We search for the share of O replaced by S that gives SrO (rock salt) a mean nearest-neighbour distance of 2.683 Å within 0.020 Å. The mean nearest-neighbour distance is calculated with LDA in SIESTA 5.4.2. Only the settings 0, 25, 50, 75 and 100 % are available for calculation.

Run 1 is at 100 % and gives 2.962 Å. At the starting setting, which lies at one end of the range, the value came out too high. All remaining candidates lie on one side of this setting. Of these, 50 % was run next. Its result is 2.789 Å.

From a straight line through the last two results, the target lies at about 19 %. The next run is at 25 % and gives 2.674 Å. At 25 %, the result of 2.674 Å meets the target. This required three runs.